Sought: the biaxial strain in the (110) plane at which HfO2 (P4_2/nmc) has an electronic permittivity of 4.976, within 0.004. Calculated with PBE in VASP 6.6.1. The settings open to calculation are -1.5, 0, +1.5 and +3 %, and no others.

First run at 0 %: 5.024. Too high. With one run the direction is unknown, so a second run is made at −1.5 %: 5.054. Taking the last two runs as a straight line, the target falls at about +2.4 %. The closest setting available, +3 %, yields 4.974. This is within the tolerance. The search is complete after three runs.

All runs described above are listed below in the order in which they were made.

\begin{tabular}{lr}
\hline
strain (\%) & electronic relative permittivity \\
\hline
0 & 5.024 \\
-1.5 & 5.054 \\
3 & 4.974 \\
\hline
\end{tabular}